The aim is to find the biaxial strain in the (001) plane that gives Ge3SnTe4 (Pm) a density of 5.95 g/cm³, to within 0.01 g/cm³. Runs with rev-vdW-DF2 in VASP 6.6.1 settle the question. Runs are available only at the following settings: 0, +1, +2 and +3 %.

At 0 %, the starting point, the result is 6.05 g/cm³. Going to +1 % is the natural next step, because the value is too high and stretching a crystal usually lowers its density. The run at +1 % gives 5.95 g/cm³. So the answer is +1 %, which gives 5.95 g/cm³. It took two runs to get there.